### Share of P replaced by N needed for the target lattice parameter c of Al2AsP (P3m1)

We look for the share of P replaced by N at which Al2AsP (P3m1) has a lattice parameter c of 6.46 Å, within 0.03 Å. All runs use r2SCAN in GPAW. The available settings are limited to 0, 33.3, 66.7 and 100 %.

We start at 33.3 % and obtain 6.23 Å. The value is too low. With one run the direction is unknown, so we try 100 %, which gives 5.91 Å. Wrong direction. We switch to the other side, 0 %, and get 6.48 Å. The target, 6.46 Å, is met within tolerance. Search complete.

Summary of all runs so far, in the order they were made:

\begin{tabular}{lr}
\hline
share replaced (\%) & c (Å) \\
\hline
33.3 & 6.23 \\
100 & 5.91 \\
0 & 6.48 \\
\hline
\end{tabular}